I searched 8 crystals of two elements for a band gap of 0.498 eV, allowing 0.050 eV either way, calculating one candidate at a time with PBE+rVV10L in VASP. Before these calculations, the crystal structures were relaxed with PBE+D3(BJ).

For all candidates the mean atomic mass was known beforehand, as listed here.

```
candidate  structure  mean atomic mass (u)
InSe             R3m                    97
As2Se3          C2/m                    77
SnO2       CdI2 type                    50
V2O5          P2_1/m                    26
As2S3           C2/m                    49
ZrSe2      CdI2 type                    83
As2Te3          C2/m                   107
TeSe5             C2                    87
```

Earlier results show that, among crystals of two elements, a higher mean atomic mass mostly goes with a smaller band gap. This guided which candidate I tried next.

I started with As2Te3, whose band gap came out as 0.159 eV. Too low. I picked InSe next, with a lower mean atomic mass of 97 u, and obtained 0.275 eV. Following a straight line through the last two results leads to a mean atomic mass of about 78 u. I ran As2Se3, the nearest remaining candidate at 77 u, and obtained 0.504 eV. Since this result is within the tolerance, I stopped here. This is the crystal the search was for.